### Reaching a target lattice parameter b in Si2GeN4 (Pm) by adjusting the pressure

For Si2GeN4 (Pm), the aim is a lattice parameter b of 2.924 Å, within 0.007 Å. The pressure is varied, and each setting is calculated with SevenNet-0 in SevenNet 0.13.0. The accessible settings are limited to 0, 5, 10 and 20 GPa.

The search begins at 0 GPa, which yields 2.986 Å.
Because pressure usually shortens the lattice parameters, the search can respond to a value that is too high in a definite way. It continues with 5 GPa. That run gives 2.964 Å.
Drawing a straight line through the two latest points places the target near 14.1 GPa. The run is made at 10 GPa, the nearest available setting, and gives 2.945 Å.
A linear estimate based on the two most recent runs gives about 15.5 GPa. The nearest setting available is 20 GPa, and the result there is 2.910 Å.
The settings 10 GPa and 20 GPa are neighbours, and their results enclose the target of 2.924 Å. Both fall outside the tolerance. Of the two, 20 GPa is closer, with 2.910 Å. The target would be reached at about 16.0 GPa on a straight line between them.